### ZnCdO2 (R3m): setting the electron affinity through the choice of thickness of a film with (11-20) faces

To find the thickness of a film with (11-20) faces at which ZnCdO2 (R3m) has an electron affinity of 4.64 eV (within 0.02 eV), I ran a series of PBEsol calculations in Quantum ESPRESSO. It should be said that the calculations are restricted to 5, 6.7, 8.4 and 10.1 Å.

At 8.4 Å, the calculation gives 4.96 eV. That is too high, and a single run does not show which way to go, so the next run was at 6.7 Å. It gave 4.90 eV. The last step went the right way but not far enough, so the next run was at 5 Å, further on. It gave 4.65 eV. This agrees with 4.64 eV within the tolerance, so no further runs are needed.